Among 9 crystals of space group P2_1/m, which one has a shear modulus of 46.8 GPa, within 1.0 GPa? Calculations with SevenNet-0 in SevenNet check one candidate at a time.

The volume per atom of every candidate is known from earlier calculations. Here they are.

```
candidate   volume per atom (Å³)
PtIrSi2                    15.04
NiPdSiGe                   14.47
CoNiSiGe                   12.58
NbVC                       12.91
CuAg2Sn                    17.84
Ni4Si3Ge                   12.54
NiPd2IrGe2                 14.86
NiRuSiGe                   13.77
Pd2SiGe                    15.75
```

We choose by volume per atom. For crystals of space group P2_1/m, a larger volume per atom has mostly gone with a lower shear modulus.

We begin with PtIrSi2 and get 29.9 GPa. The value is too low. A smaller volume per atom should help, so we try NbVC (12.91 Å³). It gives 69.0 GPa. From the last two results, a straight line points to a volume per atom near 14.12 Å³. NiRuSiGe is nearest among the rest, at 13.77 Å³. It gives 46.1 GPa. This is the crystal we were looking for.